# Biaxial strain in the (0001) plane and the volume per atom of Si7SnC8 (R3m)

At which biaxial strain in the (0001) plane does the volume per atom of Si7SnC8 (R3m) come to 11.04 Å³, within 0.03 Å³? I used PET-MAD-S 1.6 calculations in UPET 0.3.1 to find out. The answer has to come from runs at -1, 0, +1 and +2 %, as I cannot run at any other setting.

A first calculation at -1 % gives 10.87 Å³.

The current value is too low. From physics, stretching a crystal usually gives it more volume. The next setting is therefore +1 %, and there the value is 11.25 Å³.

Drawing a straight line through the last two points puts the target at about -0.1 %. At 0 %, the closest available setting, the result is 11.06 Å³.

I accepted this value, since it lies within the tolerance, and made no further runs.

For reference, I give every run in the table below, in the order of calculation.

| strain (%) | volume per atom (Å³) |
|---|---|
| -1 | 10.87 |
| 1 | 11.25 |
| 0 | 11.06 |